The aim is the strain along [0001] under uniaxial stress that brings the minimum direct gap of Si4SnC5 (P3m1) to 3.50 eV within 0.03 eV. The calculations use GLLB-SC in GPAW. The geometries entering these calculations had been relaxed with PBEsol. Calculations are available only at -2, -1, 0, +1 and +2 %.

The calculation at 0 %, the starting point, gives 3.42 eV. The result lies below the target. To establish the direction, a second run at -2 % is needed, and it gives 3.58 eV. From the last two runs, a linear estimate puts the target at about -1.0 %. The closest available setting is -1 %, which gives 3.51 eV. The result meets the target of 3.50 eV within the tolerance, ending the search after three runs.